### The mean nearest-neighbour distance of Si3Ge3Sn2 (Cm) as a function of strain along [100] under uniaxial stress

At what strain along [100] under uniaxial stress is the mean nearest-neighbour distance of Si3Ge3Sn2 (Cm) equal to 2.4877 Å, within 0.0005 Å? We settle this with PBE calculations in GPAW. In this set of calculations, runs are possible at -0.5, 0, +0.5 and +1 % and nowhere in between.

Starting at 0 %, we obtain 2.4814 Å. We are too low at the moment. Recall that stretching a crystal usually moves its atoms apart. Following that, we try +1 % next, which gives 2.4880 Å. This lands close enough to 2.4877 Å, and we stop. An interpolation between the runs puts the exact 2.4877 Å at about +0.955 %.